## Selection of a crystal by band gap from crystals of 5 elements

Calculations with HSE06 in VASP were made for one candidate after another, to find among 10 crystals of 5 elements one with a band gap of 2.7 eV within 0.2 eV. The volume per atom of each candidate was known from earlier calculations and is listed in the table below.

\begin{tabular}{lr}
\hline
candidate & volume per atom (Å³) \\
\hline
Be2SiSnSb2As2 (P1) & 23.080 \\
Ba2Ca2BiSbS (I4mm) & 35.928 \\
Ba2Ca2BiAsS (I4mm) & 34.337 \\
Ag2HgSiTe3Se (Cm) & 30.280 \\
BaCaScTaO6 (F-43m) & 13.409 \\
BaSrScNbO6 (R3) & 13.508 \\
CdAg2SnTe3S (Cc) & 31.530 \\
Mg2Ge2SbAs2P (C2) & 25.377 \\
BeCu2GeTeSe3 (P1) & 21.670 \\
Sr2Cu2SeOF2 (P4mm) & 16.163 \\
\hline
\end{tabular}

Since earlier results for crystals of 5 elements had mostly paired a larger volume per atom with a smaller band gap, this relation was used to pick the next candidate.

Calculation began with BaSrScNbO6, whose band gap came out at 4.5 eV. This was too high, so a crystal with a larger volume per atom came next: Be2SiSnSb2As2, with 23.080 Å³. It gave 0.7 eV. A straight line through the last two results put the target at a volume per atom of about 18.042 Å³. Of the remaining candidates, Sr2Cu2SeOF2 (16.163 Å³) came nearest and gave 1.7 eV. After three runs, the search was closed with no crystal found. The guiding rule and the earlier results placed the volume per atom of the wanted crystal between 13.508 Å³ and 16.163 Å³. No candidate left to try lay in this interval. The nearest value obtained was 1.7 eV, for Sr2Cu2SeOF2.